The aim is to find the biaxial strain in the (0001) plane at which ZnCdO2 (P3m1) has a volume per atom of 14.74 Å³, to within 0.01 Å³. Calculations use MACE-MPA-0 in MACE 0.3.16. The available settings are 0, +0.5, +1 and +1.5 %. No other settings can be run.

The search begins at 0 %, which gives 14.58 Å³. The last result is too low, and stretching a crystal usually gives it more volume. The next setting is +0.5 %. It yields 14.66 Å³. Drawing a straight line through the last two results gives about +1.00 %. At +1 %, the nearest setting, the result is 14.74 Å³. This value is within the tolerance of the target. The search took three runs in total.